The question is at which biaxial strain in the (100) plane the maximum zone-centre phonon frequency without LO shift of SiGeN2O (P2_1) reaches 981.6 cm⁻¹, within 0.9 cm⁻¹. Calculations with PBEsol in VASP answer it. No runs can be made at settings other than -1, 0, +1 and +2 %.

At 0 %, the first run gives 986.4 cm⁻¹. The value is too high. A single run cannot show the direction. So a second run is made at +2 %, giving 975.2 cm⁻¹. A straight line through the last two runs reaches the target at about +0.9 %. The nearest available setting is +1 %. It gives 981.3 cm⁻¹. The condition is fulfilled. No further runs are needed.